Which of these 9 crystals of three elements has a density of states at the Fermi level of 0.5 states/eV per atom, give or take 0.1 states/eV per atom? We go through them one by one, computing the density of states at the Fermi level with LDA in Quantum ESPRESSO.

Earlier calculations provide the mean nearest-neighbour distance for all of the candidates, collected in this table:

| candidate | structure | mean nearest-neighbour distance (Å) |
|---|---|---|
| NiIrSi | half-Heusler | 2.36 |
| CoNiSi | half-Heusler | 2.27 |
| NiPtSi | half-Heusler | 2.38 |
| TiNbO4 | P-4m2 | 1.95 |
| NiPdSi | half-Heusler | 2.37 |
| CuAuSn2 | Imm2 | 2.61 |
| AgAuSn2 | Imm2 | 2.76 |
| ZrNbN2 | P3m1 | 2.02 |
| Ag2Au3Pt | P4mm | 2.80 |

Earlier results for crystals of three elements show that a larger mean nearest-neighbour distance mostly goes with a lower density of states at the Fermi level, and we use that to pick the next candidate.

Beginning with NiIrSi, we get a density of states at the Fermi level of 0.7 states/eV per atom. The result is too high, so a crystal with a larger mean nearest-neighbour distance comes next: CuAuSn2, with a mean nearest-neighbour distance of 2.61 Å. It gives 0.3 states/eV per atom. A straight line through the last two results puts the target at a mean nearest-neighbour distance of about 2.48 Å. Among the candidates left, NiPtSi comes nearest with 2.38 Å, and it gives 0.6 states/eV per atom. This is the one we wanted, and the search ends after three runs.